Goal: the biaxial strain in the (001) plane at which the band gap of CsCl (CsCl type) reaches 6.97 eV, within 0.01 eV. Calculations with PBE0 in Quantum ESPRESSO 7.5 answer this. All calculations use structures relaxed with PBE. The available settings are limited to 0, +0.5, +1 and +1.5 %.

Run 1 at 0 % gives 7.08 eV. Result of the first run: too high, at the end of the range of settings. The search therefore continues on the one remaining side, with +1 %, which gives 6.97 eV. This is within tolerance of the target, so the search ends.